At which biaxial strain in its plane does the electron affinity of Sb2Te2O (single layer) reach 3.712 eV, within 0.004 eV? This is answered here by calculations with PBE+D3(BJ) in CP2K 2026.2. The crystal structures had been relaxed with PBE before these calculations. For reference, the available settings are -1.5, -0.75, 0, +0.75 and +1.5 %, and no others.

The first run, at -0.75 %, gives 3.752 eV. This is too high. One run does not show which way to go, so a second run is made at 0 %. It gives 3.730 eV. From the last two runs, a linear estimate gives roughly +0.61 %. The next run is at +0.75 %, the nearest available setting, with a result of 3.711 eV. This lies within the tolerance, so the search ends after three runs.